The aim is to find the share of S replaced by O for which Zn2AlAgS4 (I-42m) has a density of 5.67 g/cm³, with a tolerance of 0.08 g/cm³. Each run is a calculation with r2SCAN in the unnamed plane-wave code. Results can be looked up for the settings 0, 25, 50, 75 and 100 %, but not for any intermediate setting.

The first run, at 25 %, gives 4.35 g/cm³. Too low. Since one point says nothing about the direction, we make a second run at 75 %, which gives 5.19 g/cm³. The step helped but did not reach the target, so we continue in the same direction to 100 %. The result is 5.65 g/cm³. This is within the tolerance, so the search stops here.